At which biaxial strain in the (001) plane does the strain normal to the plane of Ta2Nb3N5 (Cm) reach -0.97 %, within 0.10 %? We answer this with PET-MAD-S 1.6 calculations in UPET 0.3.1. We can run the calculations only at -2, -1, +1 and +2 %.

The first run, at -2 %, gives 1.13 %. The current value is too high. Physics tells us that a crystal that is stretched in a plane usually gets thinner across it. On that basis we pick -1 % next and get 0.55 %. From the last two runs, a linear estimate gives about +1.6 %. The nearest setting we can use is +2 %, and it gives -0.96 %. This lies within the tolerance, so the search stops here after three runs.